**SnSb (rock salt): finding the strain along [001] under uniaxial stress that gives the wanted transverse strain**

At which strain along [001] under uniaxial stress does the transverse strain of SnSb (rock salt) come to 0.064 %, within 0.010 %? We run LDA calculations in Quantum ESPRESSO to find out. We restrict the search to -1, -0.5, +0.5 and +1 %, since the setup allows runs at these settings only.

We begin with a run at +1 %, which gives -0.104 %. The last run leaves the value too low. It is known that a crystal that is stretched in one direction usually shrinks across it. Accordingly, the next run takes +0.5 %, giving -0.050 %. A linear estimate from the last two runs puts the target near -0.56 %. We run the nearest available setting, -0.5 %, and get 0.059 %. The result matches 0.064 % within the tolerance, and the search stops after three runs.